The question is which of 13 films that contain oxygen has an electron affinity of 4.587 eV, within 0.200 eV. The electron affinity is calculated with r2SCAN+rVV10 in the unnamed plane-wave code, for one candidate at a time. For each candidate, the band gap is already known from earlier calculations. The following table gives these values.

```
candidate	crystal structure	film	band gap (eV)
ZrGe2O6(10-11)	P-31m	12.4 Å	3.75
Y2ZnNiO6(11-20)	R-3	10.9 Å	0.87
AlInO3(10-10)	P6_3/mmc	8.5 Å	1.97
Cu4SeO(110)	P-43m	6.6 Å	0.72
CaSnO3(11-20)	R-3	11.0 Å	2.89
LaZnPO(100)	P4/nmm	6.0 Å	0.85
HfO2(110)	P4_2/mnm	10.4 Å	3.24
BaMoO4(001)	I4_1/a	6.3 Å	4.41
Ba3Sc2O6(101)	I4/mmm	12.1 Å	2.83
TiGeO4(100)	Cmmm	9.6 Å	1.54
YTaO4(110)	C2/c	9.5 Å	4.42
Bi2SO2(100)	Pnnm	3.8 Å	2.00
NbVO5(010)	Cm	7.4 Å	2.31
```

The choice is guided by earlier results. For films that contain oxygen, those with a larger band gap mostly show a smaller electron affinity.

The search begins with ZrGe2O6(10-11), which gives 3.647 eV. This falls short of the target. The next crystal, CaSnO3(11-20), has a smaller band gap of 2.89 eV. Its result is 3.679 eV. This lies below the target. A crystal with a smaller band gap is tried next: Bi2SO2(100), at 2.00 eV. The result is 3.139 eV. The result for Bi2SO2(100) moved away from the target. This goes against the rule of thumb. So the band gap is not all that counts. The search goes on. Being below the target, this pointed towards a smaller band gap, so I took Cu4SeO(110) next, with a band gap of 0.72 eV, and got 4.567 eV. This crystal fits. Four runs were made in all.